Goal: find the pressure at which the shortest interatomic distance of SiS2 (I-42d) reaches 2.146 Å, within 0.002 Å. Calculations with PBE in the unnamed code answer this. The settings open to us are limited to -2, -1, 0, 0.3, 0.7, 1.5, 3, 5, 7.5 and 10 GPa.

Starting at 0.3 GPa: 2.152 Å. Pressure usually brings the atoms closer together. With the current value too high, that points to 0.7 GPa, which gives 2.150 Å. Following a straight line through the last two runs, about 1.50 GPa should hit the target. At 1.5 GPa, the nearest setting available, the result is 2.146 Å. Close enough to 2.146 Å, and the search stops here.